Calculations with PBE in GPAW 26.7.0 were used to locate the strain along [110] under uniaxial stress at which the uniaxial stress of YN (rock salt) came to -2.3 GPa, within 0.5 GPa. Only the settings -1.6, -0.8, +0.8 and +1.6 % were available for the calculations.

The starting point was -1.6 %, with a result of -4.9 GPa.

The value obtained so far was too low. Since more stretching needs more tensile stress, the search moved to -0.8 %, which gave -2.4 GPa.

The target of -2.3 GPa was thus met within the tolerance, and no further runs were made.